**Matching a target volume per atom within crystals of space group Cmc2_1**

Among 8 crystals of space group Cmc2_1, we look for one with a volume per atom of 14.2 Å³ within 0.5 Å³, calculating candidates one at a time with PET-OMAD-S in UPET.

The mean atomic mass of each candidate is already known:

| candidate | mean atomic mass (u) |
|---|---|
| CdHg2SeS2 | 109.45 |
| Mg2ZnSe2S | 50.67 |
| LiSi2N3 | 17.52 |
| Pt4Si3Ge | 117.15 |
| Mg2CdSe2S | 58.50 |
| Cd3TeS2 | 88.16 |
| Mg2HgSe2S | 73.20 |
| AlIn2N3 | 49.77 |

For crystals of space group Cmc2_1, earlier results indicate that the volume per atom is mostly larger where the mean atomic mass is higher. This guides the choice.

1. We start with Mg2HgSe2S, whose volume per atom comes out as 25.7 Å³.
2. A lower mean atomic mass should lower the result, so AlIn2N3 (49.77 u) is calculated next, giving 13.6 Å³.
3. A linear estimate from the last two results places the target at a mean atomic mass of about 50.93 u. The closest remaining candidate is Mg2ZnSe2S, at 50.67 u, which gives 23.6 Å³.

The search ended with no match. The guiding rule and the results so far place the mean atomic mass of the wanted crystal between 49.77 u and 50.67 u. No untried candidate lies in this interval. Closest result: AlIn2N3, with 13.6 Å³.